You vary the pressure for Li3VO4 (Pmn2_1) until its lattice parameter c comes to 4.810 Å within 0.040 Å. The calculations run in VASP with PBEsol. You can run the calculation only at 0, 3, 6 and 12 GPa.

At 6 GPa, the first calculation yields 4.736 Å. The current value is too low. From physics we know that pressure usually shortens the lattice parameters, so 0 GPa is the sensible next choice. It yields 4.922 Å. A linear estimate from the last two runs points to about 3.6 GPa. You take the closest setting, 3 GPa, and get 4.827 Å. This lies within the tolerance, so the search stops.